### Matching a desired surface energy across films with (0001) faces

We seek, among 12 films with (0001) faces, a crystal whose surface energy equals 1.90 J/m² to within 0.10 J/m², calculating the surface energy of each candidate in turn with GPAW 26.7.0 using PBE. The mean nearest-neighbour distance of each candidate is known from earlier calculations and is listed in the following table.

| candidate | crystal structure | film | mean nearest-neighbour distance (Å) |
|---|---|---|---|
| Cd(0001) | hcp | 10.6 Å | 3.020 |
| Mg3Au(0001) | P6_3/mmc | 12.8 Å | 2.773 |
| Y2O3(0001) | R-3c | 7.6 Å | 2.159 |
| GaRu3(0001) | P6_3/mmc | 8.7 Å | 2.623 |
| WMo3(0001) | R-3m | 4.6 Å | 2.479 |
| LiIn2(0001) | CdI2 type | 7.2 Å | 3.094 |
| Al(0001) | P6_3/mmc | 4.7 Å | 2.842 |
| Ta2NbCo9(0001) | P-3m1 | 18.9 Å | 2.538 |
| In(0001) | R-3m | 9.8 Å | 3.289 |
| Al3Ni2(0001) | P-3m1 | 19.7 Å | 2.439 |
| TaSi2(0001) | P6_222 | 11.0 Å | 2.598 |
| AlP(0001) | R-3m | 13.2 Å | 2.358 |

Among films with (0001) faces, earlier results indicate that a larger mean nearest-neighbour distance mostly goes together with a lower surface energy, which served as a guide in selecting the next candidate.

Calculated first, Ta2NbCo9(0001) has a surface energy of 2.72 J/m². As the result exceeds the target, the search turns to a crystal with a larger mean nearest-neighbour distance, namely Al(0001) (2.842 Å), and obtains 0.75 J/m². Joining the last two results by a straight line suggests a mean nearest-neighbour distance near 2.665 Å. The nearest remaining candidate is GaRu3(0001), with 2.623 Å, for which the result is 1.64 J/m². The linear estimate points to a mean nearest-neighbour distance of about 2.559 Å, and among the crystals still available TaSi2(0001), at 2.598 Å, lies closest. It gives 2.36 J/m². In this case the search was unsuccessful. Its guiding rule and the data gathered indicate that the wanted crystal would have a mean nearest-neighbour distance between 2.598 Å and 2.623 Å. Because no untested candidate lies within that interval, the search stopped at this point, with GaRu3(0001)'s value of 1.64 J/m² as the nearest result.